Finding the share of Se replaced by S that gives HgSe (wurtzite) the wanted mean nearest-neighbour distance

Goal: the share of Se replaced by S that brings the mean nearest-neighbour distance of HgSe (wurtzite) to 2.6240 Å, within 0.0060 Å. Each run is a calculation with r2SCAN in the unnamed plane-wave code. Runs are possible only at the following settings: 0, 25, 50, 75 and 100 %.

First run: at 50 %, the value is 2.5968 Å. Too low so far. Since a single run gives no direction, a second one follows at 25 %, with 2.6254 Å. With this result inside the tolerance, the search is complete after two runs. Between the runs, an interpolation puts the exact value of 2.6240 Å at about 26.2 %.